Picking a crystal from crystals that contain magnesium by its band gap

The task is to find, among 10 crystals that contain magnesium, one whose band gap is 1.478 eV, within 0.100 eV. Candidates are calculated one after another with HSE06 in VASP. Structural relaxation was done beforehand, with PBE. For each candidate, the mean atomic mass is known in advance:

| candidate | structure | mean atomic mass (u) |
|---|---|---|
| Mg3HgSeS3 | P3m1 | 56 |
| Mg3AsP | Cmme | 36 |
| MgCdSn2O6 | R3 | 47 |
| MgSO4 | Cmcm | 20 |
| Mg2GeSe3 | P-3m1 | 60 |
| Mg2GeSnO6 | R3 | 34 |
| CaMg2Sb2 | P-3m1 | 66 |
| Mg4CdO5 | R-3m | 29 |
| CaMgO2 | P4/mmm | 24 |
| Mg3ZnO4 | R-3m | 25 |

Earlier results for crystals that contain magnesium point to a trend. A higher mean atomic mass mostly comes with a smaller band gap, so we pick candidates accordingly.

Candidate one: Mg4CdO5. Result: 3.884 eV. The value is above the target. A higher mean atomic mass is therefore sought, and MgCdSn2O6 (47 u) is calculated next, giving 3.225 eV. The last value is too high. A higher mean atomic mass points to Mg2GeSe3, at 60 u, which gives 1.505 eV. This is the crystal we were looking for, so the search ends here.